Among 10 crystals that contain magnesium, we look for one with a minimum direct gap of 5.62 eV, within 0.10 eV. The minimum direct gap is calculated for one candidate at a time with PBE+U in VASP 6.6.1. These calculations start from structures that had already been relaxed, using PBE rather than the method applied here. Each candidate comes with a known mean atomic mass, as listed here.

```
candidate   structure  mean atomic mass (u)
La2MgTiO6         R-3                    45
Mg2Cd3S5          R3m                    55
MgCO3            R-3c                    17
Mg2As2O7         C2/m                    28
MgTi2ZnO6          R3                    28
Mg3Zn2O5         R-3m                    28
MgZnO2           Cmmm                    30
MgZnSeS          P3m1                    50
MgZnO2         Pmn2_1                    30
MgH4BrClO2         Cm                    20
```

Among crystals that contain magnesium, a higher mean atomic mass has mostly gone together with a smaller minimum direct gap in earlier results, and the search makes use of this.

1. First in line is Mg2Cd3S5, with a result of 1.61 eV.
2. To bring the value up toward the target, we take MgH4BrClO2, with a lower mean atomic mass of 20 u. Its result is 4.45 eV.
3. Too low, so we move to a lower mean atomic mass. The choice is MgCO3, whose mean atomic mass is 17 u, and its result is 5.64 eV.

That result lies within the tolerance, which makes this crystal the one being sought. The search ends after three runs.